Suppose we need ZnAl (R-3m) with a mean nearest-neighbour distance of 2.7615 Å, within 0.0010 Å. Which biaxial strain in the (0001) plane achieves this? Calculations with PBE in GPAW will tell. Calculations are available only at the following settings: 0, +1, +2 and +3 %.

Starting at 0 %, the calculation yields 2.7723 Å.

Here the first result is too high, and it came from an extreme setting. That leaves settings on one side only. Taking +1 % next, we obtain 2.7609 Å. We have reached the target of 2.7615 Å within the tolerance, so we stop.